At which share of Si replaced by Ge does the band gap of VCoSi (half-Heusler) reach 0.58 eV? We allow a tolerance of 0.01 eV and find the answer with PBEsol calculations in VASP. Before we look for an answer, keep in mind that calculations can only be run at a fixed set of settings, namely 0, 25, 50, 75 and 100 %.

The search starts at 0 %, where the result is 0.53 eV.

With 50 %, the next run gives 0.57 eV. We chose this setting because the first run, made at one end of the range, gave a value that was too low, which leaves only the settings on one side.

This is close enough to the target of 0.58 eV, so the search ends after two runs.